This search covers 11 films that contain platinum. The target is an electron affinity of 4.57 eV, within 0.05 eV, and each candidate gets its own HSE06@PBE run in GPAW 26.7.0. Before the calculations, the structures were relaxed with PBE. The table lists the band gap of each candidate from earlier calculations.

```
candidate	crystal structure	film	band gap (eV)
Cs2PtBr6(110)	–	8 Å, Br at the surface	2.7
K2PtBr6(111)	Fm-3m	6.1 Å	2.6
PtSiS(001)	P2_13	11.7 Å	1.1
Cs2PtBr4Cl2(110)	–	8 Å, Cl at the surface	2.9
K2PtF6(10-10)	P-3m1	10.2 Å	4.7
Cs2PtBr4F2(110)	–	8 Å, F at the surface	2.9
K2PtCl6(111)	Fm-3m	5.8 Å	3.5
Pd3Pt3Se2S4(100)	–	9 Å, Se at the surface	0.9
PdPtS2(100)	–	9 Å, S at the surface	1.0
Cs2PtI2Br4(110)	–	8 Å, I at the surface	1.8
PtSnSe4(110)	Imma	10.9 Å	0.9
```

For films that contain platinum, those with a larger band gap mostly have a smaller electron affinity. We use this to choose the next candidate.

For K2PtCl6(111), the first candidate, the electron affinity is 4.31 eV. That falls short. A smaller band gap should help, so we take Cs2PtBr4Cl2(110) with 2.9 eV. It yields 4.41 eV. A straight line through the last two results puts the target at a band gap of about 1.9 eV. Of the remaining crystals, Cs2PtI2Br4(110) comes nearest (1.8 eV). It gives 4.56 eV. The result meets the target of 4.57 eV, so this is our crystal.